**NbCu3S4 (P-43m): reaching a target volume per atom by varying the biaxial strain in the (001) plane**

Using Quantum ESPRESSO 7.5 with PBEsol, we search for the biaxial strain in the (001) plane at which the volume per atom of NbCu3S4 (P-43m) equals 19.640 Å³ to within 0.080 Å³. We are restricted here to a fixed set of settings, namely -1.2, 0, +1.2 and +2.4 %.

Our starting point is 0 %. There the result is 19.822 Å³. We know that stretching a crystal usually gives it more volume. With the current value too high, this points to −1.2 % as the next setting, and the run there gives 19.413 Å³. Since the neighbouring settings −1.2 % and 0 % give results on either side of the target of 19.640 Å³, and both fall outside the tolerance, the search cannot succeed with the settings available. The nearer result belongs to 0 %, at 19.822 Å³. Linear interpolation between the two suggests a setting of about −0.5 %.